### Identifying a crystal with a required effective hole mass among sheets that contain bismuth

We sought, among 10 sheets that contain bismuth, a crystal with an effective hole mass of 0.98 mₑ, within 0.09 mₑ. The effective hole mass was calculated for one candidate at a time with PBE in VASP. For reference, the values of minimum direct gap obtained in earlier calculations are summarised below for all candidates.

| candidate | minimum direct gap (eV) |
|---|---|
| Bi2TeSeS | 1.23 |
| GeBi2Te3Se | 0.88 |
| ScBi2SbTe6 | 1.24 |
| BiSbI6 | 2.45 |
| GaBi2SbTe6 | 0.64 |
| InGeBiS4 | 0.67 |
| La2Bi2Se3SO2 | 0.74 |
| LuBiI6 | 3.04 |
| LaBiI6 | 3.08 |
| BiPTe2Se | 0.74 |

For sheets that contain bismuth, earlier calculations indicate that the effective hole mass is mostly larger where the minimum direct gap is larger. This relation informed the order in which candidates were examined.

The first candidate is GaBi2SbTe6, for which the effective hole mass comes out at 0.47 mₑ. The value lies below the target. The next candidate, Bi2TeSeS, has a larger minimum direct gap of 1.23 eV and yields 0.62 mₑ. A linear estimate from the two most recent results places the target near a minimum direct gap of 2.65 eV. The nearest remaining candidate is BiSbI6, with 2.45 eV, which yields 2.74 mₑ. From the last two results, a linear estimate gives a minimum direct gap of approximately 1.44 eV. Among the candidates not yet calculated, ScBi2SbTe6 (1.24 eV) is nearest, and its value is 1.01 mₑ. This crystal meets the requirement, and no further candidates were examined.